Calculations in UPET with PET-OMat-S are used here. They should find the biaxial strain in the (110) plane at which Mn2Co2N (P4/mmm) reaches a mean nearest-neighbour distance of 2.010 Å, within 0.002 Å. For this search, the available settings are -2, -1, 0, +1 and +2 %. Values in between cannot be calculated.

The search begins at 0 %, with a result of 2.019 Å. We know that stretching a crystal usually moves its atoms apart. The current value is too high. This points to −1 % as the next setting. The result is 2.009 Å. At −1 %, the result of 2.009 Å meets the target. In total, two runs were made.